The question here is which of 11 films that contain antimony has an electron affinity of 4.32 eV, within 0.04 eV. We calculate the electron affinity one candidate at a time with PBE in SIESTA 5.4.2. The crystal structures were relaxed beforehand with PBEsol, and these calculations start from those structures. Each candidate's band gap is already known from earlier calculations, and the table collects them:

\begin{tabular}{lrrr}
\hline
candidate & crystal structure & film & band gap (eV) \\
\hline
Ga2SbP(11-20) & P3m1 & 6.1 Å & 0.4 \\
AlGa2SbP2(11-20) & – & 8 Å, Sb at the surface & 0.9 \\
In2SbAs(11-20) & R3m & 6.7 Å & 0.3 \\
GaIn4Sb3As2(11-20) & R3m & 4.4 Å & 1.3 \\
In3SbAsP(11-20) & P3m1 & 4.3 Å & 1.6 \\
MnSbS2Br(010) & C2/m & 3.8 Å & 1.1 \\
Ga3In2SbAs4(010) & Cm & 8.4 Å & 1.1 \\
GaIn4Sb2P3(11-20) & R3m & 4.3 Å & 1.6 \\
AlSb(110) & zinc blende & 10.9 Å & 0.5 \\
AlGa4SbAs4(010) & Cm & 6.1 Å & 0.2 \\
AlGa2Sb2P(11-20) & P3m1 & 4.2 Å & 1.5 \\
\hline
\end{tabular}

To choose the next candidate, we lean on earlier results for films that contain antimony, which show that those with a larger band gap mostly have a smaller electron affinity.

We begin with GaIn4Sb2P3(11-20). The calculation gives 3.42 eV.

This is below the target. The next crystal is AlSb(110), whose band gap of 0.5 eV is smaller. It gives 4.17 eV.

Linearly, the last two results point to a band gap near 0.3 eV. The closest candidate still open is In2SbAs(11-20) at 0.3 eV, which gives 4.32 eV.

This is the one, so we stop the search here.